Question: which of 11 crystals of space group I4mm has a phonon-limited resistivity at 300 K of 12.5 μΩ cm, within 1.0 μΩ cm? The phonon-limited resistivity at 300 K is calculated for one candidate at a time with PBEsol in the unnamed code. Drude plasma energy of each candidate, from earlier calculations:

| candidate | Drude plasma energy (eV) |
|---|---|
| LaRhGe3 | 3.9 |
| SnSb | 7.1 |
| BaAl2AuGe | 3.8 |
| TiWGe | 3.3 |
| SnAs | 7.2 |
| Ti2NbC2N | 6.0 |
| SnP | 7.5 |
| BaIn2AuGe | 4.3 |
| TiAlIr | 3.3 |
| TaWMo | 7.0 |
| CaZn3Ga | 6.7 |

Among crystals of space group I4mm, those with a higher Drude plasma energy have mostly had a lower phonon-limited resistivity at 300 K in earlier results. The choice follows this trend.

Starting with SnP, the phonon-limited resistivity at 300 K comes out as 7.7 μΩ cm. Since the value is below the target, TaWMo follows, with its lower Drude plasma energy of 7.0 eV. It gives 3.6 μΩ cm. Contrary to the expected trend, TaWMo ends up further from the target. The Drude plasma energy does not account for everything. Being below the target, this result points to a crystal with a lower Drude plasma energy. Ti2NbC2N, whose Drude plasma energy is 6.0 eV, gives 19.7 μΩ cm. Linear estimate from the last two results: Drude plasma energy about 6.4 eV. Closest remaining candidate CaZn3Ga (6.7 eV) gives 12.2 μΩ cm. The target was 12.5 μΩ cm, and this crystal meets it. Search stopped after four runs.